# Which of the crystals of three elements has the wanted effective electron mass?

Among 8 crystals of three elements, one with an effective electron mass of 0.162 mₑ, within 0.030 mₑ, is wanted. The calculations are done with PBEsol in CP2K, candidate by candidate. The minimum direct gap of each candidate is known from earlier calculations and is listed below.

| candidate | structure | minimum direct gap (eV) |
|---|---|---|
| La5LuO9 | P3m1 | 3.69 |
| SrTiO3 | Amm2 | 2.35 |
| Zr2Pb3O7 | I4/mmm | 1.96 |
| Nb2PbO6 | P-31m | 2.31 |
| MnGa2O4 | spinel | 0.88 |
| AlSbAs2 | Pmn2_1 | 0.71 |
| BaMg2Sb2 | P-3m1 | 1.45 |
| KHCl2 | I4/mcm | 5.43 |

The choice of candidate is guided by earlier results for crystals of three elements, in which a larger minimum direct gap mostly came with a larger effective electron mass.

We begin with BaMg2Sb2. Its effective electron mass comes out as 0.302 mₑ.

Too high. The next choice is MnGa2O4, with a smaller minimum direct gap of 0.88 eV, and it yields 0.253 mₑ.

Since the result is above the target, we look for a smaller minimum direct gap. AlSbAs2, at 0.71 eV, gives 0.147 mₑ.

That is close enough to 0.162 mₑ, and the search among the crystals is complete.